## Finding the biaxial strain in the (110) plane that gives AlP (zinc blende) a chosen density

At which biaxial strain in the (110) plane does the density of AlP (zinc blende) reach 2.230 g/cm³, within 0.006 g/cm³? Calculations with PBE in VASP 6.6.1 answer this. Calculations are available only at -1.2, 0, +1.2 and +2.4 %.

The first run is made at 0 %. The result is 2.307 g/cm³.
So far the value was too high. The search moved to +2.4 % because stretching a crystal usually lowers its density. This run gave 2.229 g/cm³.
This is close enough to the target. The search took two runs in all.
An interpolation between the runs places exactly 2.230 g/cm³ at about +2.37 %.